## Pressure and the lattice parameter c of Co8SiGe3 (P-6m2)

At which pressure does the lattice parameter c of Co8SiGe3 (P-6m2) come to 9.74 Å, within 0.01 Å? I used PBEsol calculations in Quantum ESPRESSO to find out. Calculations are possible at 0, 2.5, 5 and 7.5 GPa only, and at no other setting.

At 0 GPa, the first run gives 9.82 Å.

The current value is too high. From physics, pressure usually shortens the lattice parameters. The next setting is therefore 5 GPa, and there the value is 9.74 Å.

With this result the search is finished, after two runs in total.